At which strain along [0001] under uniaxial stress does the birefringence of YAl3O6 (R3) reach -0.036, within 0.001? Calculations with PBEsol in the unnamed code answer this. Keep in mind that the crystal can be computed at 0, +0.75, +1.5 and +2.25 % only.

The search begins with a run at 0 %, which gives -0.041. Next comes +1.5 %, which gives -0.033. It is chosen because the first run, made at the extreme setting, gave a value that was too low, so only settings on the opposite side are left to try. A straight line through the last two runs reaches the target at about +0.94 %. The nearest available setting is +0.75 %, which gives -0.037. With -0.037 at +0.75 %, the target is met. In all, three runs were needed.

Every calculation mentioned above appears in the table below, listed in the order it was run.

| strain (%) | birefringence, extraordinary less ordinary index |
|---|---|
| 0 | −0.041 |
| 1.5 | −0.033 |
| 0.75 | −0.037 |